A volume per atom of 27.913 Å³, within 0.500 Å³, was sought among 10 crystals that contain arsenic by calculating one candidate at a time with vdW-DF-C09 in SIESTA.

The mean atomic mass of each candidate is already known and is listed below.

```
candidate	mean atomic mass (u)
AlSbAsP (R3m)	63.66
LiScAs2O7 (C2)	28.52
Ga7InAs3P5 (Cm)	61.41
Na4AsBr (I4/mmm)	41.13
Al2Ga2In4Sb3As5 (Cm)	87.04
Al3AsPN (Imm2)	33.47
AlBAs2 (C2/m)	46.91
Al7As3P4 (R3m)	38.40
Ca3SbAs (Pm-3m)	63.38
MoAs2 (I4/mmm)	81.93
```

In the search, use was made of the tendency, seen in earlier results for crystals that contain arsenic, of a higher mean atomic mass to go mostly with a larger volume per atom.

1. First, Al3AsPN was calculated, yielding a volume per atom of 17.469 Å³.
2. A crystal with a higher mean atomic mass was needed after this low value, and AlSbAsP, at 63.66 u, was calculated, giving 23.887 Å³.
3. Drawing a straight line through the last two results gives a mean atomic mass of about 82.60 u. Calculation of MoAs2, the nearest remaining candidate at 81.93 u, yielded 16.274 Å³.
4. The result for MoAs2 moved away from the target, contrary to the rule of thumb, so the mean atomic mass does not alone determine the outcome. The search was continued. As the value fell short of the target, Al2Ga2In4Sb3As5, whose mean atomic mass is higher at 87.04 u, was calculated next and gave 28.322 Å³.

This crystal is thus the one that was looked for, and no further candidates were calculated.